Among 11 crystals of space group R3m, the question is which has a band gap of 1.24 eV, within 0.05 eV. To answer it, candidates are calculated in turn with PBEsol+D3(BJ) in GPAW 26.7.0. All structures were first relaxed with PBEsol. Only then were the listed properties calculated, with a different method.

Each candidate's mean atomic mass is known from the start and appears in the following table.

| candidate | mean atomic mass (u) |
|---|---|
| SiGe4SnN8 | 39.24 |
| BiAs7 | 91.68 |
| AgBiPI | 118.68 |
| SbAsTe2S | 96.79 |
| GaInN2 | 53.14 |
| MgAlSbTe | 75.16 |
| AlInAs2 | 72.91 |
| Cd2AsCl | 83.80 |
| GaInSbN | 80.08 |
| ZnAlSbTe | 85.43 |
| AlGaAsP | 50.65 |

Within crystals of space group R3m, the band gap has mostly been smaller where the mean atomic mass is higher, according to earlier results. This rule, limited to crystals of space group R3m, steers the choice of candidates. First calculated is SbAsTe2S, and the result is 0.00 eV. Because this is too low, we try AlGaAsP, which has a lower mean atomic mass (50.65 u), and obtain 1.22 eV. This crystal meets the target of 1.24 eV, and the search stops after two runs.